We look for the biaxial strain in the (001) plane that gives AlMo3 (Pm-3n) a density of 8.33 g/cm³, within 0.03 g/cm³. Each run is an r2SCAN calculation in VASP 6.6.1. Runs were possible at a fixed set of settings only. These were -2.4, -1.2, 0, +1.2 and +2.4 %.

We start at -1.2 %. The result is 8.77 g/cm³. The search tries 0 % next and gets 8.62 g/cm³. The reason for this choice is simple. The value was too high, and stretching a crystal usually lowers its density. Fitting a straight line to the last two runs gives about +2.3 %. So the next run is at +2.4 %. It gives 8.33 g/cm³. That is within the tolerance, and the search ends.